Mean nearest-neighbour distance of Mn2FePd3 (Cmmm) as a function of shear strain between [100] and [001]

A series of LDA calculations with VASP was used to identify the shear strain between [100] and [001] at which the mean nearest-neighbour distance of Mn2FePd3 (Cmmm) comes to 2.602 Å, within 0.003 Å. Calculations are available only at the following settings: 0, +1.8, +3.6 and +5.4 %.

The search started at +5.4 % with a result of 2.554 Å.

A value below the target at the limiting setting restricted the search to the settings on the opposite side. Accordingly, +1.8 % was chosen for the second run, and it gave 2.600 Å.

The result is within the tolerance, so no further runs were required.